From a set of 10 films that contain oxygen, a crystal with an electron affinity of 3.03 eV is sought, with a tolerance of 0.10 eV. The electron affinity is computed for one candidate at a time using BLYP in SIESTA. The crystal structures used in these calculations had previously been relaxed with PBE.

The band gap of each candidate is known from earlier calculations and is listed below.

```
candidate         crystal structure                     film  band gap (eV)
SiO2(110)                    C222_1                   13.2 Å          1.500
MgAlGaO4(11-20)                 R3m                    4.8 Å          2.720
Li2NbBiO6(11-20)                R-3                    7.9 Å          0.887
LaAsO3(001)                  P2_1/m                   12.1 Å          2.707
TiSiO4(100)                    Cmmm                    6.3 Å          3.074
Li2ZrO3(010)                   C2/c                    9.1 Å          3.020
MgV2O6(010)                    C2/m                    6.9 Å          2.828
AlGa2InO6(100)                    –  12 Å, In at the surface          2.316
YTaO4(010)                     C2/c                   11.1 Å          3.681
ScAlGa2O6(100)                    –  12 Å, Sc at the surface          3.364
```

The selection of candidates is guided by earlier results for films that contain oxygen, in which a larger band gap mostly goes with a smaller electron affinity. The first calculation is carried out for TiSiO4(100) and yields an electron affinity of 4.42 eV. As the result is too high, a candidate with a larger band gap is taken next. For YTaO4(010) (3.681 eV), the calculation gives 3.06 eV. With this result the search is complete after two runs. The crystal matches 3.03 eV within the tolerance.